### Locating the biaxial strain in the (001) plane at which TiSi (Cmmm) attains a target Fermi velocity

Calculations with PBE, performed in Elk, are used to determine the biaxial strain in the (001) plane at which the Fermi velocity of TiSi (Cmmm) equals 4.349 ×10⁵ m/s to within 0.030 ×10⁵ m/s. Prior to these calculations, all structures were relaxed with LDA. Calculations are available only at the following settings: -1.5, 0, +1.5 and +3 %.

The initial setting is 0 %. This gives 4.558 ×10⁵ m/s. The result lies above the target. To establish which way to proceed, the calculation is repeated at +3 %, with the result 4.255 ×10⁵ m/s.

A linear estimate from the last two runs places the target near +2.1 %. The closest setting available is +1.5 %, which yields 4.416 ×10⁵ m/s. The adjacent settings +1.5 % and +3 % enclose the target of 4.349 ×10⁵ m/s between their results, and no further setting lies between them. Neither result is within the tolerance. The closest result is that of +1.5 %, 4.416 ×10⁵ m/s, and a straight line between the two reaches the target near +2.1 %.